Here the goal is a shear modulus of 21.7 GPa, to within 5.0 GPa, among 12 crystals that contain nitrogen. I did the calculations one by one with SevenNet-l3i5 in SevenNet 0.13.0. I collected the formation energy of the candidates from earlier calculations in this table:

| candidate | structure | formation energy (eV/atom) |
|---|---|---|
| ZrTi2N | Cmmm | −0.9790 |
| SrCa2N2 | P-3m1 | −0.6921 |
| ScAlGa2N4 | P-42m | −0.9629 |
| Sr2HfTiN4 | C2/m | −1.2773 |
| V2W3C2N3 | Pm | −0.5190 |
| ZrHfCN | P4/mmm | −1.4159 |
| Al2GaInSbN3 | P1 | −0.2854 |
| Al2Ga2PN3 | Pm | −0.6325 |
| Ga5SbAsPN2 | Cm | −0.0735 |
| MgGaN | P4/nmm | −0.4294 |
| Ti4CrN5 | I4/m | −1.4821 |
| Hf5S2N5 | C2/m | −1.6106 |

In earlier results for crystals that contain nitrogen, the ones with a higher formation energy mostly had a lower shear modulus, which is what I used here. First I calculated Sr2HfTiN4 and got 92.4 GPa. Since the value is too high, the next choice is V2W3C2N3, whose formation energy is higher at −0.5190 eV/atom. The result is 155.3 GPa. That result for V2W3C2N3 goes against the trend, so the formation energy alone doesn't decide it. I continued from this point. With the value too high, the next candidate is Ga5SbAsPN2, with a higher formation energy (−0.0735 eV/atom). It yields 21.4 GPa. This crystal is the one I was searching for.